## A search over pressure for a chosen mean nearest-neighbour distance of Si3Ge (R3m)

This search concerned the pressure needed for Si3Ge (R3m) to reach a mean nearest-neighbour distance of 2.3520 Å, within 0.0020 Å. The mean nearest-neighbour distance was calculated with PET-OMAD-S, using UPET. Runs could be performed only at 0, 1, 2, 3 and 4 GPa.

The search began at 4 GPa, which gave 2.3282 Å. The result up to this point had been too low. As pressure usually brings the atoms closer together, 3 GPa lay on the side that should correct this, and it gave 2.3360 Å.

A linear estimate from the last two runs put the target at about 0.9 GPa, so the next run was made at the nearest available setting, 1 GPa. It gave 2.3529 Å. Since this fell within the tolerance, the search stopped after three runs.

The runs were recorded as follows, listed in the order of execution.

```
pressure (GPa)  mean nearest-neighbour distance (Å)
4                                            2.3282
3                                            2.3360
1                                            2.3529
```